For NbMoN2 (P-3m1), a Fermi velocity of 6.05 ×10⁵ m/s is wanted, within 0.01 ×10⁵ m/s. The strain along [0001] under uniaxial stress that gives it is found from TPSS calculations in VASP. For the structures, an earlier relaxation with PBEsol was used. No settings other than -3, -2, -1 and 0 % can be used for the runs.

First, 0 % is tried. It gives 6.21 ×10⁵ m/s. Too high a value was returned by the first run. That run had been made at an extreme setting. For this reason the remaining candidates all lie on one side, and −2 % is taken next. The result is 6.13 ×10⁵ m/s. Moving on in the same direction, −3 % is tried. It gives 6.05 ×10⁵ m/s. This lies within the tolerance of the target. The search is finished after three runs.